This entry records a search among 11 crystals of space group Cm that contain arsenic for a bulk modulus of 51 GPa, within 3 GPa. I run PET-OMat-S in UPET 0.3.1 for one candidate at a time.

Earlier calculations give the following formation energy for the candidates:

| candidate | formation energy (eV/atom) |
|---|---|
| Au4AsP5 | -0.143 |
| Al5Ga3As5N3 | -0.371 |
| Al6As5P | -0.503 |
| Al3Ga3Bi2SbAs3 | -0.169 |
| Al3GaB2As6 | -0.151 |
| AlGa5As2N4 | -0.331 |
| Al2Ga2SbAs3 | -0.330 |
| AlIn4SbAs5P | -0.145 |
| Ta3NbAsP3 | -0.838 |
| In6As5P | -0.232 |
| Mg4In8SbAs3 | -0.111 |

For crystals of space group Cm that contain arsenic, earlier results suggest that the bulk modulus is mostly lower when the formation energy is higher. I pick the next candidate with this in mind.

The first candidate is Mg4In8SbAs3, and its bulk modulus comes out as 31 GPa.

The result is too low. Next is In6As5P, whose formation energy is lower at -0.232 eV/atom, and it gives 49 GPa.

I stopped here, since this crystal fits the target of 51 GPa.